Searching crystals that contain aluminium for a target band gap

The aim is to find, among 11 crystals that contain aluminium, one with a band gap of 1.18 eV to within 0.20 eV. I compute the band gap for one candidate at a time using mBJ in VASP. All structures were relaxed with r2SCAN prior to the calculations reported here.

Each candidate's mean atomic mass is known in advance, as listed in the following table.

```
candidate       structure  mean atomic mass (u)
LaScAl2O6             R32                    33
Al3GaIn2Sb2As4         Cm                    77
Al5As4P               R3m                    47
AlGaIn4Sb6             Pm                   107
AlGa2As3               Cm                    65
Sc2AlGaSe6             Cm                    66
Al4Sb3As             Pmm2                    69
ZrAl2O5              Cmcm                    28
Al2SiGeO7              Cm                    24
Al3Ga2P5              R3m                    38
CaAlInTe2S2            C2                    72
```

Among crystals that contain aluminium, a higher mean atomic mass has mostly gone with a smaller band gap in earlier results, and I rely on this to choose among the candidates.

CaAlInTe2S2 is calculated first and gives 2.99 eV. Too high. A crystal with a higher mean atomic mass comes next, namely AlGaIn4Sb6 at 107 u, which gives 0.46 eV. The value lies below the target, so I select Al3GaIn2Sb2As4, with a lower mean atomic mass of 77 u. I find 1.28 eV. This crystal matches the target of 1.18 eV within the tolerance, so it is the one I was looking for. The search took three runs.